Screening of crystals of two elements by density

Among 12 crystals of two elements, the one with a density of 7.03 g/cm³, within 0.40 g/cm³, is sought. The density is calculated with RPBE+D4 in the unnamed code for one candidate at a time. The following table gives the known mean atomic mass of every candidate.

| candidate | mean atomic mass (u) |
|---|---|
| GaP (zinc blende) | 50.3 |
| AlN (zinc blende) | 20.5 |
| KI (rock salt) | 83.0 |
| SnSe (rock salt) | 98.8 |
| PbSe (rock salt) | 143.1 |
| WC (WC type) | 97.9 |
| TaC (rock salt) | 96.5 |
| MnO (rock salt) | 35.5 |
| GeSe (rock salt) | 75.8 |
| BaS (rock salt) | 84.7 |
| VN (rock salt) | 32.5 |
| SnSb (rock salt) | 120.2 |

Among crystals of two elements, earlier results show that the density is mostly higher where the mean atomic mass is higher. The candidates are chosen with this in mind.

The calculation of SnSe is carried out first and gives 6.25 g/cm³. This result is below the target, so a crystal with a higher mean atomic mass is taken next: SnSb, whose mean atomic mass is 120.2 u. It gives 7.17 g/cm³. This is within the tolerance around the target of 7.03 g/cm³, so this crystal is the one sought. The search is ended after two runs.